The runs below seek the biaxial strain in the (001) plane at which Al2GaBAs4 (P-42m) has a volume per atom of 21.28 Å³, within 0.03 Å³. All of them were carried out with MACE-MPA-0 in MACE 0.3.16. Calculations in this data set can be run only at -1.2, 0, +1.2 and +2.4 %, and no intermediate settings are available.

The search begins at 0 %, where the result is 21.03 Å³. The result up to here was too low. Given that stretching a crystal usually gives it more volume, the appropriate next setting was +2.4 %, and it gave 21.47 Å³. Drawing a straight line through the two most recent results puts the target at about +1.4 %. The closest setting that can be used is +1.2 %, which gives 21.26 Å³. This meets the target of 21.28 Å³ within the tolerance, and the search stopped after three runs in total.